At what pressure is the lattice parameter c of B6PN5 (R32) equal to 18.300 Å, within 0.100 Å? GFN1-xTB calculations in tblite 0.8.0 give the answer. Runs are possible only at the following settings: 0, 1, 2 and 4 GPa.

At 0 GPa the result is 20.427 Å. So far the result is too high. Because pressure usually shortens the lattice parameters, the search moves to 2 GPa, which gives 18.998 Å.

The step helped but not enough. Going further, to 4 GPa, gives 18.268 Å. This meets the target of 18.300 Å within the tolerance, and the search ends after three runs.